The task is to find, among 9 films that contain indium, one with an ionisation energy of 5.551 eV, give or take 0.040 eV. Candidates are calculated one by one with r2SCAN in VASP. Before any of these values were calculated, the structures were relaxed using PBE. For each candidate, the band gap has already been calculated. Those values are as follows.

```
candidate        crystal structure                   film  band gap (eV)
AlInAsP(11-20)                 R3m                 10.3 Å           1.20
ScInS3(010)                     Cm                  7.6 Å           1.86
Y3Sc2InN6(010)                   –  7 Å, Y at the surface           1.18
CuInS2(110)                  I-42d                  3.9 Å           1.62
AlInSbAs(11-20)                R3m                  8.8 Å           1.21
AlIn2As3(11-20)               P3m1                  8.5 Å           1.41
GaInSbP(11-20)                P3m1                  8.5 Å           1.16
In2SeS(100)                 Pmn2_1                  8.2 Å           1.66
AlInSbP(11-20)                P3m1                  4.3 Å           1.99
```

The choice is guided by what earlier results show for films that contain indium: those with a larger band gap mostly also have a higher ionisation energy.

The search opens with Y3Sc2InN6(010), and the result is 3.447 eV. That is too low, so the next candidate should have a larger band gap: ScInS3(010), with 1.86 eV. It gives 6.694 eV. A linear estimate from the two latest results places the target at about 1.62 eV in band gap. CuInS2(110), at 1.62 eV, is the closest remaining candidate, giving 5.547 eV. This crystal is the one the search set out to find.